# Which of the crystals that contain magnesium has the wanted minimum direct gap

The target is a minimum direct gap of 1.8 eV, with a tolerance of 0.1 eV. The candidates are 9 crystals that contain magnesium. The minimum direct gap comes from r2SCAN calculations in VASP, one crystal at a time. Before these calculations, each structure had been relaxed with PBE.

Each candidate is listed below with its mean atomic mass, which is already known.

| candidate | structure | mean atomic mass (u) |
|---|---|---|
| Mg2Ga2O5 | P2_1/m | 29.78 |
| MgSc4ZnN4F4 | F-43m | 28.68 |
| MgAl4CdO8 | F-43m | 26.62 |
| Mg2Cd2SeS3 | Cmmm | 56.07 |
| MgCdS2 | P3m1 | 50.21 |
| MgPbS2 | R3m | 73.91 |
| MgZn2N2 | P-3m1 | 36.62 |
| MgCdSn2O4 | Amm2 | 54.77 |
| Mg3Zn4O7 | R3m | 31.89 |

For crystals that contain magnesium, the minimum direct gap mostly falls as the mean atomic mass rises. Earlier results show this. The choice of the next candidate follows it.

Starting with MgSc4ZnN4F4 gives 2.3 eV. This is too high. A crystal with a higher mean atomic mass is next: MgZn2N2, with 36.62 u. It gives 0.6 eV. A straight line through the last two results puts the target at a mean atomic mass of about 31.02 u. Of the candidates left, Mg3Zn4O7 comes nearest, with 31.89 u. It gives 1.8 eV. That is close enough to 1.8 eV. This crystal is the one looked for.